The question addressed here is which volume per atom yields a pressure of 0.3 GPa for NbSi (CsCl type), within 0.4 GPa. It is answered by PBE calculations in VASP 6.6.1. The settings accessible to the calculations are restricted to 14.781, 15.095, 15.717 and 15.723 Å³.

The first calculation, at 14.781 Å³, gives 11.6 GPa.
Because a smaller volume means a higher pressure, and the current value is too high, the search was moved to 15.095 Å³. There, 7.2 GPa was obtained.
The last two runs define a straight line that meets the target near 15.587 Å³. The closest setting that can be used is 15.717 Å³, which gives 0.1 GPa.
Since the deviation from 0.3 GPa is within the tolerance, this setting was accepted and the search was terminated after three runs.